### Finding the biaxial strain in the (100) plane that gives InAgCl4 (C2/m) a chosen minimum direct gap

The task is to find the biaxial strain in the (100) plane at which the minimum direct gap of InAgCl4 (C2/m) reaches 1.606 eV, within 0.005 eV. We answer this with LDA calculations in GPAW 26.7.0. The crystal structures were relaxed beforehand with PBE+D3(BJ), a different method from the one used for these values. In this workflow the setting can take the values -1.5, -0.75, 0, +0.75 and +1.5 % and nothing in between.

A first run at 0 % yields 1.630 eV. The value is too high. With only one run we cannot tell the direction, so we try −1.5 % next and get 1.672 eV. A linear estimate based on the last two runs points to about +0.86 %. At +0.75 %, the closest setting available, we obtain 1.605 eV. That is close enough to 1.606 eV to fall within the tolerance, and the search stops after three runs.

The following table gives each run from the steps above, in the order in which they were made.

| strain (%) | minimum direct gap (eV) |
|---|---|
| 0 | 1.630 |
| −1.5 | 1.672 |
| 0.75 | 1.605 |